**Search for the biaxial strain in the (001) plane that gives Al2Mo (P4/mmm) the wanted strain normal to the plane**

The aim is to find the biaxial strain in the (001) plane at which Al2Mo (P4/mmm) has a strain normal to the plane of 0.735 % (within 0.070 %), using r2SCAN calculations carried out with the unnamed plane-wave code. Only the settings -1.5, -0.75, +0.75 and +1.5 % were accessible in the calculations.

At +0.75 %, the initial value is -0.331 %. Given that a crystal that is stretched in a plane usually gets thinner across it, and that the value so far is too low, the next setting is -1.5 %. It gives 0.728 %. The result meets the target of 0.735 % within the tolerance, which ends the search.